# A target transverse speed of sound among crystals of three elements

We want to find, among 12 crystals of three elements, a crystal whose transverse speed of sound is 2.076 km/s, allowing 0.090 km/s. The transverse speed of sound is calculated for one candidate after another with PET-OMAD-S in UPET 0.3.1. For each candidate the mean nearest-neighbour distance is known from earlier calculations, and the values are as follows.

\begin{tabular}{lrr}
\hline
candidate & structure & mean nearest-neighbour distance (Å) \\
\hline
LiLa2Rh2 & P4/mbm & 2.89 \\
Al4SbAs3 & P-43m & 2.50 \\
LiMg2Ag3 & P-3m1 & 2.78 \\
WMoO6 & P4/nmm & 1.82 \\
Ga6PN5 & P31m & 1.98 \\
AlIn2Ni3 & P-3m1 & 2.57 \\
Mg3Cu2Ag3 & C222 & 2.74 \\
WMo2N3 & Cmc2\_1 & 2.16 \\
ZnBeSe2 & P-4m2 & 2.29 \\
Ga7Sb4As3 & Cm & 2.52 \\
B3Sb2As & Imm2 & 2.14 \\
Al3Sb2As & P3m1 & 2.56 \\
\hline
\end{tabular}

For crystals of three elements, earlier results suggest that where the mean nearest-neighbour distance is larger, the transverse speed of sound is mostly lower. That points us toward the next candidate.

The first candidate is LiMg2Ag3, and its transverse speed of sound comes out as 1.753 km/s.

We are below the target, so we move to a smaller mean nearest-neighbour distance and take Mg3Cu2Ag3 (2.74 Å). The result is 2.072 km/s.

That matches the target of 2.076 km/s, so this crystal is the one sought.